Target: a Fermi velocity of 14.76 ×10⁵ m/s for Al (fcc), with a tolerance of 0.02 ×10⁵ m/s. We vary the pressure and calculate each case with LDA in Elk 10.4.9. Structure relaxation was done first, with PBEsol, and the values here build on those structures. Any run has to use one of 0, 4, 8 and 16 GPa. Settings in between are not available.

The first calculation is at 0 GPa, and it gives 15.12 ×10⁵ m/s.

The first run used an end of the available range and gave a value above the target. Only settings on one side remain, so 8 GPa is run next. It gives 14.75 ×10⁵ m/s.

This is close enough to 14.76 ×10⁵ m/s, within the tolerance. The search ends after two runs.

An interpolation between the runs puts the exact target, 14.76 ×10⁵ m/s, near 7.78 GPa.